The target is a mean nearest-neighbour distance of 2.2231 Å for Ba2ZrSnO6 (Fm-3m), within 0.0010 Å. I varied the pressure and calculated each setting with PBEsol in VASP 6.6.1. The settings available to me are 0, 1.5, 3 and 4.5 GPa, and nothing in between.

Starting at 0 GPa, I got 2.2438 Å. Right now the value is too high. Since pressure usually brings the atoms closer together, I moved to 1.5 GPa. The value there is 2.2366 Å. The linear estimate from the last two runs is about 4.3 GPa. I used 4.5 GPa, the closest setting, and got 2.2233 Å. This is close enough to 2.2231 Å. The search ends after three runs.